Share of Al replaced by In required for a target density in Al3GaO6 (R3)

To find the share of Al replaced by In giving Al3GaO6 (R3) a density of 4.6 g/cm³ (tolerance 0.1 g/cm³), a series of PBEsol calculations was run in VASP 6.6.1. Runs are limited to 0, 33.3, 66.7 and 100 %.

At 100 %, the calculated value is 7.1 g/cm³.

Because the first run was made at an end setting and gave a value above the target, the search can continue on one side only. The next run uses 33.3 % and gives 5.7 g/cm³.

The result moved toward the target without reaching it, so the setting is taken further to 0 %, giving 4.6 g/cm³.

This meets the target of 4.6 g/cm³ within the tolerance, and the search stops here.